For BaCaSeO (P4/mmm), the density is to be brought to 4.634 g/cm³ within 0.020 g/cm³ by choosing the pressure. Runs use PBE in SIESTA 5.4.2. Runs are possible only at 0, 1.5, 3 and 4.5 GPa.

The first run, at 4.5 GPa, gives 4.736 g/cm³.

So far the result is too high. It is known that pressure raises the density. The search therefore moves to 3 GPa, which gives 4.630 g/cm³.

This is close enough, and the search ends.

By interpolation, the setting for exactly 4.634 g/cm³ is about 3.06 GPa.